Calculations with PBEsol in VASP 6.6.1 are used to find the biaxial strain in its plane at which the electron affinity of Ge2SeS (single layer) comes to 3.44 eV, allowing a deviation of 0.01 eV. Only the settings -1.2, 0, +1.2 and +2.4 % are accessible to calculation.

The search begins at 0 %, where the value obtained is 3.39 eV. This is too low. Since a single run does not show in which direction to proceed, a second run is made at +1.2 %. It gives 3.44 eV. The result is thus close enough to the target, and the search is complete after two runs.